Among 15 crystals that contain potassium, the aim was to find one with a refractive index of 2.19 within 0.03. The refractive index was calculated for one candidate at a time with PBEsol in Quantum ESPRESSO.

The minimum direct gap of each candidate, known from earlier calculations, is listed below.

\begin{tabular}{lrr}
\hline
candidate & structure & minimum direct gap (eV) \\
\hline
KAuO2 & Cmcm & 1.95 \\
K2TiCl6 & Fm-3m & 2.07 \\
KSrCO3F & P-6m2 & 4.22 \\
K2O & antifluorite & 2.47 \\
K3NaCr2O8 & P-3m1 & 3.00 \\
KIF4 & I4/mcm & 2.89 \\
KNO2 & Cm & 2.57 \\
KClF4 & I4/mcm & 3.51 \\
KPH2SO3 & Cm & 4.69 \\
K2PtBr6 & P4/mnc & 1.36 \\
KCaCO3F & P-6m2 & 4.44 \\
KBr & P6\_3/mmc & 4.22 \\
K5PS4Cl2 & Amm2 & 2.77 \\
KTlO & C2/m & 1.73 \\
RbKAl2F8 & Cmmm & 7.13 \\
\hline
\end{tabular}

Candidates were selected using the trend found earlier for crystals that contain potassium: a larger minimum direct gap mostly came with a lower refractive index. The first candidate was KBr, for which the refractive index came out as 1.50. The value was below the target. A crystal with a smaller minimum direct gap, K2PtBr6 at 1.36 eV, was calculated next and yielded 2.17. This crystal met the requirement, and the search ended after two runs.